Question: which of 10 crystals that contain oxygen has a shear modulus of 36.2 GPa, within 2.0 GPa? The shear modulus is calculated with MACE-MPA-0 in MACE, one candidate at a time. Known formation energy, taken from earlier calculations, per candidate:

| candidate | structure | formation energy (eV/atom) |
|---|---|---|
| Mg3CuO4 | Cm | -2.22 |
| LuScO3 | C2/m | -3.69 |
| Na2CdSnO4 | P-6m2 | -1.48 |
| NbAlO4 | P2_1/c | -2.72 |
| Mg2Al3GaO8 | Cm | -2.74 |
| Ba4TaNbAl2O12 | I4/mmm | -3.02 |
| AlGa3Cu4O8 | P-3m1 | -1.64 |
| LuScTa2O8 | P2 | -3.42 |
| ZrHfTaO6 | P-3m1 | -3.24 |
| Zn7CuO8 | Amm2 | -1.43 |

For crystals that contain oxygen, earlier results indicate that the shear modulus is mostly lower where the formation energy is higher. The search uses this to decide which candidate to try.

The search starts with LuScTa2O8. The result is 64.0 GPa. The result is above the target. NbAlO4 has a higher formation energy (-2.72 eV/atom) and is tried next. It gives 97.8 GPa. The result for NbAlO4 moved away from the target, against the rule of thumb. So the formation energy is not all that counts. The search goes on. Since the value is too high, Zn7CuO8 follows, its formation energy being higher at -1.43 eV/atom. It yields 35.0 GPa. This is the one that was looked for, with the target of 36.2 GPa met.